Goal: find the biaxial strain in the (0001) plane at which the band gap of SiC (P3m1) reaches 1.753 eV, within 0.010 eV. Calculations with PBEsol in ABINIT 10.8.3. Runs are possible only at 0, +1.2, +2.4 and +3.6 %.

At 0 % the result is 1.895 eV.

Run one sat at the edge of the available settings and came out too high. With one side left to search, +1.2 % is next. Result: 1.851 eV.

The last two runs put the target at about +3.9 % on a straight line. The closest setting, +3.6 %, gives 1.655 eV.

Drawing a line through the last two results gives about +2.4 %. At +2.4 % the result is 1.759 eV.

The target is met within tolerance after four runs. No further runs.